We search for the share of Sn replaced by Ge at which the density of Sn4AsS2Cl (Pm) reaches 4.31 g/cm³ within 0.04 g/cm³, computing each run with rev-vdW-DF2 in VASP 6.6.1. The setup permits runs at 0, 25, 50, 75 and 100 %. No intermediate or further settings enter the calculation.

Starting at 50 %, we find 4.77 g/cm³.

This is too high, and one run does not show which way to go, so we make a second run at 0 %. It gives 5.18 g/cm³.

The direction is wrong. We switch to the other side with a run at 75 %, which yields 4.50 g/cm³.

From a linear estimate through the last two points, the target lies at about 96 %. At the nearest setting, 100 %, we find 4.33 g/cm³.

This is close enough to the target of 4.31 g/cm³, and the protocol ends after four runs.